The task is to find the strain along [100] under uniaxial stress at which the transverse strain of NbMnP (Pnma) reaches -0.132 %, within 0.020 %. Calculations with PET-OMat-S in UPET 0.3.1 answer this. Calculations are available only at -1, -0.5, +0.5 and +1 %.

The first run is at -1 %. It gives 0.318 %.

A result that is too high calls for a change of setting. The change is chosen because a crystal that is stretched in one direction usually shrinks across it. -0.5 % is taken next. It yields 0.165 %.

A linear estimate from the last two runs puts the target near +0.47 %. The closest setting that can be used is +0.5 %. The run there gives -0.036 %.

By a straight line through the last two results, the target lies at about +0.98 %. Of the available settings, +1 % is nearest. It yields -0.119 %.

This value is close enough to the target. The search is complete.